# Screening germanium-doped crystals for a target maximum gap near the Fermi level

The goal is a maximum gap near the Fermi level of 2.6 eV, with a tolerance of 0.1 eV. We go through 11 germanium-doped crystals one at a time and calculate the maximum gap near the Fermi level with PBEsol in VASP.

Earlier calculations provide the following values of the distance to the site's neighbours for the candidates.

```
candidate   crystal structure                                                                defect  mean distance to neighbours (Å)
AlGaB2N4                  R3m                                            Ge-doped, cell of 32 atoms                             1.83
Al5Sb2As2P                 Cm                                            Ge-doped, cell of 30 atoms                             2.46
LiBeAs                 P4/nmm                                            Ge-doped, cell of 24 atoms                             2.33
Al2B3N5                    Cm                                            Ge-doped, cell of 30 atoms                             1.87
Al3As2P                  P3m1  Ge-doped, +1.2% biaxial strain in the (0001) plane, cell of 24 atoms                             2.47
SnSe2O6                  Pa-3                                            Ge-doped, cell of 36 atoms                             1.90
Ga2InP3                  P3m1                                            Ge-doped, cell of 24 atoms                             2.41
Sc3InN4                I4/mmm                                            Ge-doped, cell of 32 atoms                             2.19
Al4AsP3                 I-42m   Ge-doped, −0.5% biaxial strain in the (001) plane, cell of 32 atoms                             2.47
B6P5N                      Cm                                            Ge-doped, cell of 48 atoms                             2.02
BeSiAs2                 I-42d                                            Ge-doped, cell of 32 atoms                             2.32
```

Earlier results for germanium-doped crystals show that those with a larger distance to the site's neighbours mostly have a smaller maximum gap near the Fermi level. This guides the choice of the next candidate.

A calculation on Ge-doped B6P5N opens the search and returns 0.9 eV.

This is too low, so the next candidate has a smaller distance to the site's neighbours: Ge-doped AlGaB2N4, at 1.83 Å. It gives 2.6 eV.

That identifies the crystal in question, which ends the search after two runs.